## Selecting a crystal from the crystals of space group Cmmm by its maximum zone-centre phonon frequency without LO shift

To find a crystal among 9 crystals of space group Cmmm with a maximum zone-centre phonon frequency without LO shift of 722.44 cm⁻¹ (within 10.00 cm⁻¹), candidates were calculated one after another at the rigid-ion Morse level using LAMMPS 22 Jul 2025. For each candidate, the table below gives the bulk modulus obtained in earlier calculations.

```
candidate   bulk modulus (GPa)
BaSr2Ti3O9               166.5
TiGeO4                   252.7
TiSnO4                   221.6
BaSr2Zr3O9               181.0
ZrSnO4                   236.4
TiSiO4                   267.9
Si3GeO8                  295.5
Mg3ZnO4                  173.3
Ba2SrTi3O9               164.5
```

Among crystals of space group Cmmm, a higher bulk modulus has mostly gone with a higher maximum zone-centre phonon frequency without LO shift in earlier results, and the choice of candidates is guided by this.

The search starts with TiGeO4, which yields a maximum zone-centre phonon frequency without LO shift of 928.58 cm⁻¹. As the result is too high, BaSr2Ti3O9 was taken next because of its lower bulk modulus, 166.5 GPa, and it gives 724.66 cm⁻¹. Since this lies within the tolerance, this crystal is the one that was looked for, and two runs were needed in all.